This search covers 10 crystals of space group Cmmm. The goal is a maximum zone-centre phonon frequency without LO shift of 373.77 cm⁻¹, within 30.00 cm⁻¹. Candidates are calculated one at a time with PET-MAD-S 1.6 in UPET.

For each candidate, the mean nearest-neighbour distance is already known from previous calculations. The table collects them.

| candidate | mean nearest-neighbour distance (Å) |
|---|---|
| Zr2NbRuN4 | 2.222 |
| ReMoO6 | 1.871 |
| Ti3TaW4 | 2.733 |
| AgSbF4 | 2.226 |
| Ca3PbF8 | 2.378 |
| NbW3 | 2.742 |
| LuSc2F9 | 2.025 |
| CsScI4 | 3.019 |
| Cr2MoO9 | 1.809 |
| Y2PF3 | 2.273 |

Among crystals of space group Cmmm, a larger mean nearest-neighbour distance mostly goes with a lower maximum zone-centre phonon frequency without LO shift. This is known from earlier results. It guides the choice of candidates.

The first candidate is ReMoO6. Its maximum zone-centre phonon frequency without LO shift comes out as 922.00 cm⁻¹.

The last result is too high. We therefore try Ti3TaW4, whose mean nearest-neighbour distance of 2.733 Å is larger. This gives 211.73 cm⁻¹.

The last result is too low. We therefore try Ca3PbF8, whose mean nearest-neighbour distance of 2.378 Å is smaller. This gives 369.65 cm⁻¹.

This crystal meets the tolerance. The search ends after three runs.